**The pressure at which TaC (rock salt) reaches a given density**

For TaC (rock salt), the question is which pressure brings the density to 14.72 g/cm³, within 0.03 g/cm³. Runs with PBE in CP2K settle it. For this question the available settings are 0, 5, 10 and 15 GPa, and the answer must be drawn from among them.

The first run, at 0 GPa, gives 14.49 g/cm³. The value so far is too low. Since pressure raises the density, the next setting lies on the side that corrects this, and it is 10 GPa. It gives 14.91 g/cm³.

A straight line through the last two runs reaches the target at about 5.5 GPa. The nearest setting available is 5 GPa, which gives 14.71 g/cm³. The target of 14.72 g/cm³ is thus met within the tolerance, and the search ends.